A longitudinal speed of sound of 4.69 km/s, within 0.08 km/s, is to be found among 9 crystals of four elements. Calculations with PBE in the unnamed code are carried out for one candidate at a time.

The table below lists the volume per atom of the candidates, as obtained in earlier calculations.

| candidate | volume per atom (Å³) |
|---|---|
| HgSnCO (R3m) | 17.2 |
| LuYSe2F2 (R-3m) | 21.0 |
| Cd2Hg3Te3Se2 (Cm) | 33.9 |
| ZnInTlO4 (R3m) | 14.2 |
| CaTiSeO2 (P3m1) | 15.1 |
| Na4SiGeO6 (Cm) | 13.9 |
| Cd2Sn2As3P (C2) | 28.6 |
| AlGa4InAs6 (C222) | 24.6 |
| Li4Ag4SO3 (Imm2) | 15.8 |

Among crystals of four elements, earlier results indicate that the longitudinal speed of sound is mostly lower where the volume per atom is larger. The candidates are selected with this in mind.

The first candidate is Cd2Sn2As3P, for which a longitudinal speed of sound of 3.95 km/s is obtained.

The value is too low. The next candidate is therefore AlGa4InAs6, whose volume per atom is smaller, at 24.6 Å³, and for which 4.71 km/s is obtained.

The target of 4.69 km/s is met within the tolerance, and the search among the crystals ends here.